Search for a target bulk modulus among crystals that contain aluminium

The question is which of 9 crystals that contain aluminium has a bulk modulus of 46 GPa, within 5 GPa. The bulk modulus is calculated for one candidate at a time with SevenNet-0 in SevenNet 0.13.0.

Values of the formation energy from earlier calculations are available for all candidates and are collected below.

```json
[
  {"candidate": "ZrHf2Ti3Al2Ni (Pm)", "formation energy (eV/atom)": -0.313},
  {"candidate": "Al3GaCd4As4S4 (R3m)", "formation energy (eV/atom)": -0.573},
  {"candidate": "MgAl2O4 (Imma)", "formation energy (eV/atom)": -2.969},
  {"candidate": "AlGaSbAs (R3m)", "formation energy (eV/atom)": -0.264},
  {"candidate": "Al2FeRu (P4/mmm)", "formation energy (eV/atom)": -0.542},
  {"candidate": "Al2GeSnO6 (R3)", "formation energy (eV/atom)": -2.073},
  {"candidate": "La2ScAlO6 (R-3)", "formation energy (eV/atom)": -3.441},
  {"candidate": "AlGaO3 (Imma)", "formation energy (eV/atom)": -2.348},
  {"candidate": "ScMn2AlAs (I4mm)", "formation energy (eV/atom)": -0.449}
]
```

For crystals that contain aluminium, the bulk modulus is mostly lower where the formation energy is higher, according to earlier results. This relation informs the selection. Beginning with Al2GeSnO6, the calculation yields a bulk modulus of 158 GPa. The result lies above the target. Moving to a higher formation energy, the next candidate is AlGaSbAs (-0.264 eV/atom), which gives 49 GPa. The crystal thus meets the target of 46 GPa, and the search concludes.